Objective: find the pressure at which the density of LaMoP3 (Ama2) reaches 4.79 g/cm³, within 0.06 g/cm³. Method: PBEsol calculations in SIESTA 5.4.2. Calculations can be carried out for 0, 1, 2 and 4 GPa only, and at no other setting.

The first run, at 4 GPa, gives 5.87 g/cm³.

The current value is too high. Since pressure raises the density, the next run uses 2 GPa. It gives 5.06 g/cm³.

From a straight line through the two latest results, the target falls at roughly 1.3 GPa. The closest available setting is 1 GPa. It yields 4.79 g/cm³.

The result meets the target of 4.79 g/cm³ within tolerance. The search ends after three runs.